A search among crystals of space group R-3 that contain oxygen for a given minimum optical phonon frequency

The goal was to identify which of 9 crystals of space group R-3 that contain oxygen has a minimum optical phonon frequency of 89.7 cm⁻¹ to within 3.0 cm⁻¹. For this purpose, the minimum optical phonon frequency was calculated with MACE-MPA-0 in MACE, one candidate after another.

The known values of the mean atomic mass for the candidates are collected in the following table.

| candidate | mean atomic mass (u) |
|---|---|
| La2CdMoO6 | 58 |
| ZrCdB2O6 | 32 |
| ZrCoO3 | 40 |
| ZrNiO3 | 40 |
| AlGaO3 | 29 |
| Sr2LaRuO6 | 51 |
| HfCdB2O6 | 41 |
| TiCdB2O6 | 28 |
| MgSiO3 | 20 |

The choice of candidates was guided by earlier results for crystals of space group R-3 that contain oxygen, in which a higher mean atomic mass mostly goes together with a lower minimum optical phonon frequency. The first candidate, TiCdB2O6, gives a minimum optical phonon frequency of 133.6 cm⁻¹. This is above the target, so we turned to a crystal with a higher mean atomic mass, namely ZrCoO3 (40 u), which gives 132.2 cm⁻¹. As the value lies above the target, the search continued with Sr2LaRuO6, which has a higher mean atomic mass of 51 u and gives 90.8 cm⁻¹. This crystal is therefore the one sought, and the search ended after three runs.